Which biaxial strain in the (001) plane brings the effective hole mass of HfO2 (rutile) to 2.12 mₑ, give or take 0.01 mₑ? Runs with PBEsol in VASP 6.6.1 settle it. The available runs cover -0.8, 0, +0.8 and +1.6 % and nothing in between.

A first run at +0.8 % returns 2.01 mₑ. The result lies below the target, and one run cannot tell whether to raise or lower the setting. A second run at 0 % probes this and gives 1.94 mₑ.

The last two results, joined by a straight line, suggest about +2.06 %. At +1.6 %, the nearest setting on offer, the value is 2.12 mₑ. The value meets the target of 2.12 mₑ within the tolerance. The search is complete after three runs.